**Identification of a crystal with a given band gap among crystals that contain phosphorus**

This section searches 12 crystals that contain phosphorus for a band gap of 1.6 eV within 0.1 eV, calculating one candidate at a time with r2SCAN in GPAW. The structures used here are those obtained earlier by relaxation with PBEsol.

Known values of the mean atomic mass for the candidates are as follows.

| candidate | mean atomic mass (u) |
|---|---|
| Si2AsP3O14 (P1) | 22.40 |
| AlIn3As3P (Amm2) | 78.40 |
| K4HgP2 (R-3m) | 59.85 |
| Al2AsP (F-43m) | 39.96 |
| GaIn2P3 (I-4m2) | 65.38 |
| Ga2In4As3P3 (Cm) | 76.37 |
| ScP (P6_3/mmc) | 37.97 |
| KTiPI (R3m) | 61.21 |
| AlGa2P3 (Cmc2_1) | 43.23 |
| ScGaAsP (P3m1) | 55.14 |
| Ga3In3AsP5 (Cm) | 65.29 |
| Al3InAs2P2 (Fmm2) | 50.94 |

Among crystals that contain phosphorus, a higher mean atomic mass has mostly gone with a smaller band gap in earlier results, and the choice is made accordingly.

The first calculation, for AlGa2P3, yields a band gap of 1.9 eV. This is too high, so a crystal with a higher mean atomic mass is taken next: Al3InAs2P2, with a mean atomic mass of 50.94 u. It gives 1.6 eV. This is the crystal that was looked for, and the search stops here.